Finding the biaxial strain in the (111) plane that gives LiZnP (half-Heusler) a chosen band gap

Calculations with PBEsol in Quantum ESPRESSO are used to answer one question: at which biaxial strain in the (111) plane does LiZnP (half-Heusler) reach a band gap of 1.015 eV, within 0.010 eV? The available settings are limited to -3, -2, -1 and 0 %. Other settings cannot be computed.

The first run, at 0 %, gives 1.142 eV. The first setting tried was the outermost one available. The value it produced was too high. Only one direction is left open. The next run uses −2 % and returns 1.018 eV. We are now within the tolerance, and the search is complete.